Adjusting the strain along [100] under uniaxial stress to reach a wanted mean nearest-neighbour distance in AlInSbP (P-4m2)

We want the strain along [100] under uniaxial stress at which AlInSbP (P-4m2) has a mean nearest-neighbour distance of 2.527 Å. A deviation of up to 0.001 Å is acceptable. The calculations use PBEsol in Quantum ESPRESSO. Only the settings -3, -2, -1 and 0 % are available for the calculations.

Step 1: run at 0 %. The value is 2.537 Å.

Physics helps here: stretching a crystal usually moves its atoms apart. The current value is too high. So we move to −1 %. Its result is 2.532 Å.

The linear estimate is −2.0 %. Of the available settings, −2 % is nearest. It yields 2.527 Å.

The value matches the target within the tolerance. The search is complete after three runs.

Here are all the runs in a single table. The rows follow the sequence of the work.

\begin{tabular}{lr}
\hline
strain (\%) & mean nearest-neighbour distance (Å) \\
\hline
0 & 2.537 \\
-1 & 2.532 \\
-2 & 2.527 \\
\hline
\end{tabular}